**Data for crystals of space group R-3m: locating a given net spin moment per atom**

Calculations with r2SCAN in the unnamed code are used to find, among 15 crystals of space group R-3m, one whose net spin moment per atom is 1.6 μB within 0.1 μB. Candidates are taken one at a time. Earlier calculations provide the mean nearest-neighbour distance of every candidate, as listed in the following table.

| candidate | mean nearest-neighbour distance (Å) |
|---|---|
| ErNbC2 | 2.30 |
| BaSrMn2F12 | 1.92 |
| BaCoF6 | 1.97 |
| NiCuO2 | 1.84 |
| VPbO2 | 2.15 |
| YFe3 | 2.60 |
| FePd | 2.67 |
| Mn2HgIr4Ge | 2.57 |
| SrCoF6 | 1.95 |
| HfCo3 | 2.50 |
| CoNiSe2 | 2.28 |
| AlGaFe3 | 2.50 |
| NaCrO2 | 2.10 |
| Mn4GeTe5 | 2.94 |
| CaCoF6 | 1.93 |

For crystals of space group R-3m, previous results indicate that the mean nearest-neighbour distance and the net spin moment per atom tend to rise together, a larger mean nearest-neighbour distance mostly accompanying a larger net spin moment per atom. The next candidate is chosen with this in mind.

For NaCrO2, the first candidate, the net spin moment per atom comes out at 0.8 μB.

Too low, so the search moves to a larger mean nearest-neighbour distance. YFe3, at 2.60 Å, yields 1.6 μB.

Being within the tolerance, this crystal satisfies the search, and no further candidates are examined.